Finding the biaxial strain in the (0001) plane that gives MgCdS2 (R3m) the wanted mean nearest-neighbour distance

We searched for the biaxial strain in the (0001) plane that brings the mean nearest-neighbour distance of MgCdS2 (R3m) to 2.503 Å within 0.001 Å, calculating each setting with PBE in Quantum ESPRESSO 7.5. Calculations are available only at 0, +0.5, +1 and +1.5 %, so the answer is limited to these settings.

Starting at 0 %, we obtain 2.492 Å.

The value so far is too low, and since stretching a crystal usually moves its atoms apart, the next run moved to +0.5 %, which gave 2.495 Å.

The last two runs, joined by a straight line, suggest roughly +1.83 %, and the nearest setting we could use, +1.5 %, yields 2.503 Å.

This lies within the tolerance around the target of 2.503 Å, so the search ends after three runs.